**Finding the pressure that gives Al3GaTe4 (I422) the wanted mean nearest-neighbour distance**

For Al3GaTe4 (I422), we search for the pressure that gives a mean nearest-neighbour distance of 2.784 Å within 0.003 Å, calculating each setting with PBEsol in VASP. Keep in mind that calculations are available only at 0, 1.5, 3 and 6 GPa, so the answer has to be one of these settings.

Starting at 0 GPa, we find 2.807 Å. So far the result is too high. Recall that pressure usually brings the atoms closer together. Following that, we try 3 GPa next and obtain 2.783 Å. The result lies within the tolerance, and we are done. Interpolated between the runs we made, the setting for exactly 2.784 Å is about 2.88 GPa.